Among 12 crystals that contain scandium, one with a minimum direct gap of 2.8 eV, within 0.1 eV, is sought. Each candidate gets a separate PBE calculation in Quantum ESPRESSO 7.5. The table lists the mean nearest-neighbour distance for each candidate, taken from earlier calculations.

```
candidate  structure  mean nearest-neighbour distance (Å)
Sc2AlInN4       Pmmm                               2.1694
YSc2GaN4      P4/mmm                               2.1399
ScIn2N3       Cmc2_1                               2.1305
MgSc2SiO6      P-6m2                               1.8869
Ba2ScNbO6     P4/mmm                               2.1846
Sc3AlO6           Cm                               1.9780
ScHO            Fddd                               2.0621
Sc2GaInN4      P-42m                               2.0539
ScGaO3            Cm                               1.9624
Sc3AlN4         R-3m                               2.1941
YSc8InN10        P-1                               2.2252
LaScO3          P3m1                               2.1919
```

Earlier results for crystals that contain scandium show that a larger mean nearest-neighbour distance mostly goes with a smaller minimum direct gap. This guides the choice.

1. Candidate one is ScIn2N3, at 1.6 eV.
2. Since the result lies below the target, Sc2GaInN4 comes next, with a smaller mean nearest-neighbour distance of 2.0539 Å. Its value is 1.9 eV.
3. Below the target. Next is ScGaO3, whose mean nearest-neighbour distance is smaller at 1.9624 Å, giving 2.8 eV.

This is the crystal the search was looking for.